Which of 15 crystals of space group Immm has a band gap of 7.56 eV, within 0.30 eV? We answer this by calculating the band gap of one candidate after another with PW91 in FLEUR. The geometries entering these calculations had been relaxed with PBEsol.

The mean atomic mass of each candidate is already known and is listed below.

```
candidate  mean atomic mass (u)
Sc3Al2N5                  25.89
Ge3SnO8                   38.72
CoP4                      36.57
Li2AgCl3                  38.02
Na2LiF3                   18.32
MnFe2Co                   56.39
Co2Pd                     74.76
NaLi2F3                   15.64
NiCu2                     61.93
Si3GeO8                   23.74
Ca2CuO3                   31.95
Zr2TiO6                   36.26
HfGe3O8                   43.70
Sc3In2N5                  43.45
TiGe3O8                   32.81
```

The choice of candidates follows a trend from earlier results for crystals of space group Immm: a higher mean atomic mass mostly comes with a smaller band gap.

As the first candidate, Li2AgCl3 has a band gap of 2.64 eV.

This is below the target, so a crystal with a lower mean atomic mass is next: NaLi2F3, with 15.64 u. It gives 7.65 eV.

The search is thus complete after two runs, with this crystal as the result.